To find the pressure at which Ge2As2Te5 (P-3m1) attains a band gap of 0.281 eV, within 0.009 eV, we performed a series of rev-vdW-DF2 calculations with VASP. Since runs are possible only at 0, 0.5, 1 and 2 GPa, the answer is restricted to these values.

Starting at 0 GPa, we obtain 0.309 eV. With the first run at the edge of the range giving too high a value, the search could continue in one direction only, and the run at 1 GPa then gave 0.231 eV. Drawing a straight line through the last two points suggests that the target is reached at roughly 0.36 GPa. At the nearest available setting, 0.5 GPa, the calculation yields 0.266 eV. No available setting reached the target of 0.281 eV within the tolerance. Although it lies between the results for the adjacent settings 0 GPa and 0.5 GPa, both miss it, with 0.5 GPa coming closest at 0.266 eV. A straight line between the two results would reach the target at about 0.33 GPa.